Among 9 crystals with the fcc structure, we search for one with a Fermi velocity of 6.093 ×10⁵ m/s, within 0.400 ×10⁵ m/s, calculating each candidate in turn with r2SCAN+rVV10 in VASP 6.6.1. Each candidate's volume per atom comes from earlier calculations and appears in the table below.

```
candidate  volume per atom (Å³)
Ag                       17.018
Pd                       14.799
Mo                       15.823
Au                       17.357
Pb                       30.532
Cu                       11.354
Sb                       26.826
Ta                       18.566
Bi                       30.890
```

Among crystals with the fcc structure, a larger volume per atom mostly goes with a higher Fermi velocity, according to earlier results. The search uses this to pick its next candidate.

First up is Sb, yielding 14.346 ×10⁵ m/s. Too high. We turn to Pd, whose volume per atom is smaller at 14.799 Å³, and obtain 2.972 ×10⁵ m/s. A straight line through the last two results puts the target at a volume per atom of about 18.099 Å³. Of the remaining candidates, Ta comes nearest with 18.566 Å³, and it gives 5.899 ×10⁵ m/s. That matches the target of 6.093 ×10⁵ m/s, and the search ends after three runs.